It is to be determined at which biaxial strain in the (100) plane a minimum direct gap of 1.409 eV ± 0.004 eV is obtained for Y2ScInN4 (C2/m). PBE calculations are run in VASP for this. Only the settings -1, 0, +1 and +2 % can be used for the runs.

A first run at 0 % gives 1.448 eV. The value is too high. Since the direction is not yet known, -1 % is tried next, and 1.411 eV is obtained. Since the tolerance is satisfied, the search stops at this point, after two runs.